It is to be determined which of 11 crystals that contain gallium reaches a minimum direct gap of 1.05 eV, with a tolerance of 0.10 eV. The calculations are run one candidate at a time in VASP 6.6.1, with LDA.

The volume per atom of each candidate, known from earlier calculations, is listed in the table below.

<table>
<tr><th>candidate</th><th>volume per atom (Å³)</th></tr>
<tr><td>Ga4InP5 (R3m)</td><td>20.64</td></tr>
<tr><td>Mg2Sc2AlGaO8 (Pm)</td><td>10.70</td></tr>
<tr><td>Al3Ga5N8 (Pmm2)</td><td>10.39</td></tr>
<tr><td>Ga2O3 (Cc)</td><td>12.98</td></tr>
<tr><td>AlGa3P4 (P-43m)</td><td>19.79</td></tr>
<tr><td>Al2Ga3BN6 (Cm)</td><td>9.89</td></tr>
<tr><td>Sc2AlGaO6 (Cm)</td><td>10.17</td></tr>
<tr><td>GaO (Immm)</td><td>13.05</td></tr>
<tr><td>Ga7AsP6 (R3m)</td><td>19.96</td></tr>
<tr><td>ScAlGa2O6 (R3)</td><td>9.65</td></tr>
<tr><td>YGaBiN3 (P3m1)</td><td>13.08</td></tr>
</table>

Among crystals that contain gallium, a larger volume per atom has mostly been found together with a smaller minimum direct gap in earlier results. The choice of the next candidate was guided by this.

1. Ga2O3 is calculated first, and its minimum direct gap comes out as 2.63 eV.
2. The result is above the target. AlGa3P4, whose volume per atom is larger (19.79 Å³), is calculated next, and 1.47 eV is obtained.
3. Too high a value is found, so the search moves to a larger volume per atom. For Ga4InP5, with 20.64 Å³, 1.10 eV is obtained.

This crystal matches the target of 1.05 eV within the tolerance and is taken as the result of the search.